Screening crystals of 5 elements by band gap

The question now is which of 9 crystals of 5 elements has a band gap of 2.35 eV, to within 0.10 eV. I calculate the band gap with SCAN in VASP, one candidate at a time.

Here is the mean nearest-neighbour distance of each candidate, as found in earlier calculations.

```
candidate,structure,mean nearest-neighbour distance (Å)
Co2NiPtSi2Ge2,Pmm2,2.3611
Al3B3SbP2N3,P31m,1.7974
AlGaIn2As2P2,Pm,2.4514
NaLiTaNbO6,R3,1.9661
KLiTaNbO6,R3,1.9965
Ti2Al2Cu2PdPt,P-4m2,2.6197
BaSrTiNbO6,F-43m,2.1671
Ti2Al2Cu2PtIr,P-4m2,2.6077
Ti2Al2Cu2PtRh,P-4m2,2.6076
```

Earlier results tell me that, for crystals of 5 elements, the band gap mostly goes down when the mean nearest-neighbour distance goes up. This guides which candidate I try next.

To begin, I calculate Ti2Al2Cu2PtRh and obtain a band gap of 0.00 eV.

Too low, then. I move to BaSrTiNbO6, whose mean nearest-neighbour distance is smaller at 2.1671 Å, and get 0.00 eV.

That is too low, so I turn to a crystal with a smaller mean nearest-neighbour distance: NaLiTaNbO6, at 1.9661 Å. It gives 3.72 eV.

A straight line through the last two results puts the target at a mean nearest-neighbour distance of about 2.0401 Å. Of the crystals left, KLiTaNbO6 comes nearest, at 1.9965 Å, and it gives 3.25 eV.

I was aiming for 2.35 eV. By the guiding rule and what I have computed, the mean nearest-neighbour distance of the crystal I am after should lie between 1.9965 Å and 2.1671 Å. None of the remaining candidates sits in that interval, so I end the search. The closest was KLiTaNbO6, at 3.25 eV.